Question: which of 11 films that contain sulfur reaches an electron affinity of 4.2 eV, within 0.1 eV? I compute candidates one by one using PBEsol in GPAW. Structures had been relaxed with r2SCAN prior to these runs. For each candidate, the band gap is already known from earlier calculations:

```
candidate      crystal structure    film  band gap (eV)
Pb2SeS(110)               P4/mmm   6.0 Å          1.484
InTlS2(100)               I4/mcm   7.7 Å          1.279
ZnHgS2(10-10)             P6_3mc  10.2 Å          0.731
ZrHfS4(100)                I-4m2  10.1 Å          0.892
HgPbS2(11-20)                R3m   4.1 Å          1.791
Zn2CdS3(100)              Cmc2_1   5.9 Å          2.619
RbKS3(100)                Cmc2_1  11.0 Å          1.327
Pb3Se2S(010)                Immm   6.0 Å          1.382
NaLuSeS(110)              I4_1md  11.9 Å          2.080
Cd3Se2S(100)                Imm2   6.5 Å          1.588
HgGeS(11-20)                P3m1  10.7 Å          1.023
```

Among films that contain sulfur, a larger band gap has mostly gone with a smaller electron affinity in earlier results. This guides which candidate I try next.

I start with ZrHfS4(100), which gives 5.2 eV. Too high. I pick Cd3Se2S(100), with a larger band gap of 1.588 eV, and get 4.2 eV. The result is close enough to 4.2 eV. I take this crystal as the answer.